The aim is to find the share of Ni replaced by Pd at which Ni4Ir4Si5Ge3 (Pm) has a lattice parameter a of 6.05 Å, to within 0.01 Å. Each run uses PBEsol in the unnamed plane-wave code. Results can be obtained at 0, 25, 50, 75 and 100 %, but not at intermediate settings.

The first run, at 25 %, gives 5.99 Å.

The value is below the target, but the direction of change is not yet known. At 75 %, a second run gives 6.07 Å.

Between 25 % and 75 % the value crosses the target. A run at 50 %, within that interval, gives 6.05 Å.

This meets the tolerance. The search is complete.

For reference, the runs are tabulated below in the sequence in which they were carried out.

| share replaced (%) | a (Å) |
|---|---|
| 25 | 5.99 |
| 75 | 6.07 |
| 50 | 6.05 |